We look among 9 crystals that contain cadmium for one with a band gap of 3.0 eV, within 0.1 eV. The candidates are calculated one after the other with PBE0@PBE, using GPAW 26.7.0. The crystal structures had been relaxed beforehand with another method, PBEsol. The mean atomic mass of each candidate is known already. The values are these:

```
candidate         mean atomic mass (u)
MgCdS2 (R3m)                      50.2
Zn3CdTe4 (Pm)                    102.4
MgCdSe2 (P3m1)                    73.7
MgZn6CdO8 (Cm)                    41.1
Cd3SeS2 (I-4m2)                   80.1
MgCdS2O8 (Amm2)                   27.4
ZnCd5S6 (R3)                      68.3
Mg3CdSe4 (P-43m)                  62.7
MgZnCd2O4 (Amm2)                  47.3
```

The choice is guided by earlier results for crystals that contain cadmium, in which those with a higher mean atomic mass mostly have a smaller band gap. For the first candidate, Cd3SeS2, the band gap comes out at 2.5 eV. That is too low, so the next candidate is a crystal with a lower mean atomic mass: ZnCd5S6, whose mean atomic mass is 68.3 u. It gives 3.0 eV. This crystal meets the requirement, and the search is complete.